### BaZrAg2Te4 (Cmm2): density as a function of pressure

The question is at which pressure the density of BaZrAg2Te4 (Cmm2) reaches 5.802 g/cm³, within 0.050 g/cm³. Calculations with PBE in VASP 6.6.1 answer it. Runs are available only at the following settings: 0, 1, 2 and 4 GPa.

The search starts at 4 GPa. The value there is 6.443 g/cm³. It is known that pressure raises the density. The value reached so far is too high. The next run therefore uses 1 GPa. Its result is 5.819 g/cm³. The result matches the target of 5.802 g/cm³ within the tolerance. The search stops after two runs.